Target in-plane stress of ZnHgSe2 (P3m1): determination of the biaxial strain in the (10-10) plane

At which biaxial strain in the (10-10) plane does the in-plane stress of ZnHgSe2 (P3m1) reach 1.4 GPa, within 0.1 GPa? Calculations with r2SCAN in VASP answer this. The choice of setting is restricted to -1.6, -0.8, +0.8 and +1.6 %.

Starting at −0.8 % gives −0.7 GPa. Because more stretching needs more tensile stress, a value that is too low calls for a move to +0.8 %. That setting gives 0.7 GPa. The last two runs, joined by a straight line, reach the target at about +1.60 %. The run at +1.6 %, the nearest setting, yields 1.4 GPa. The result is within the tolerance, so the search stops here, after three runs.